## The maximum zone-centre phonon frequency without LO shift of crystals of space group P3m1 and the search for a target value

The question was which of 8 crystals of space group P3m1 would reach a maximum zone-centre phonon frequency without LO shift of 251 cm⁻¹, to within 8 cm⁻¹. To answer it, the maximum zone-centre phonon frequency without LO shift was calculated for one candidate after another with r2SCAN+D4, using VASP.

From earlier calculations, the mean nearest-neighbour distance of every candidate was already known. These values are listed below.

| candidate | mean nearest-neighbour distance (Å) |
|---|---|
| MgHgO2 | 2.019 |
| MgHgSe2 | 2.598 |
| In2AsP | 2.574 |
| MgHgTe2 | 2.802 |
| Ga2AsP | 2.379 |
| GaInSb2 | 2.699 |
| GaAlP2 | 2.355 |
| AlInP2 | 2.407 |

For crystals of space group P3m1, earlier results had shown that a larger mean nearest-neighbour distance mostly went with a lower maximum zone-centre phonon frequency without LO shift. The next candidate was chosen with this in mind.

First, Ga2AsP was calculated, giving a maximum zone-centre phonon frequency without LO shift of 363 cm⁻¹.

Because the result was too high, the search turned to a larger mean nearest-neighbour distance. In2AsP, with a mean nearest-neighbour distance of 2.574 Å, gave 309 cm⁻¹.

From a straight line through the last two results, the target corresponded to a mean nearest-neighbour distance of about 2.783 Å. Among the candidates left, MgHgTe2 was nearest at 2.802 Å. Its result was 247 cm⁻¹.

This identified the crystal that had been sought, so no more candidates were checked.